## Finding a crystal with a chosen band gap among crystals of space group Cmcm

The aim is to find which of 13 crystals of space group Cmcm has a band gap of 2.504 eV, within 0.300 eV. The band gap is calculated for one candidate at a time with SCAN in VASP. All structures used here had first been relaxed with PBEsol. Below, the table lists the mean atomic mass of each candidate, which is already known.

```
candidate	mean atomic mass (u)
SnS	75.38
LiH2ClO	12.08
Re3B	142.36
EuRh2SiAs	92.16
HfPt	186.79
Ag2S	82.60
CsNaCl2	56.70
MgZrH3	23.71
CaSO4	22.69
MgHf2O5	57.66
Ce	140.12
MgSn2O5	42.71
CaAg	73.97
```

Earlier results for crystals of space group Cmcm show that those with a higher mean atomic mass mostly have a smaller band gap. This was used to guide the choice of the next candidate. The first calculation, for Ce, gives 0.000 eV. The value lies below the target. The next candidate, Ag2S, has a lower mean atomic mass of 82.60 u and gives 1.383 eV. A straight line through the last two results puts the target at a mean atomic mass of about 35.98 u. Of the remaining candidates, MgSn2O5 comes nearest (42.71 u), and it gives 2.470 eV. MgSn2O5 reaches the target with 2.470 eV, and the search stops after three runs.